# Finding the biaxial strain in the (0001) plane at which Al2O3 (R-3) reaches a target band gap

We sought the biaxial strain in the (0001) plane at which the band gap of Al2O3 (R-3) reaches 9.19 eV, within 0.04 eV, using G0W0@PBE calculations in VASP. Structural relaxation had been carried out beforehand with PBE. Only the settings -4.5, -3, -1.5 and 0 % are accessible in the present set of runs.

A first calculation at 0 % results in 8.32 eV. -3 % was tried next, because the first run, made at the end of the range of settings, gave a value that was too low and left candidates on one side only. It gave 8.96 eV.

The linear estimate from the last two runs is about -4.1 %. Choosing the nearest setting, -4.5 %, gives 9.21 eV. Since this result is within the tolerance, no further runs were needed. In total, the search took three runs.

The runs described above are listed below in the order in which they were performed.

```
strain (%)  band gap (eV)
0                    8.32
-3                   8.96
-4.5                 9.21
```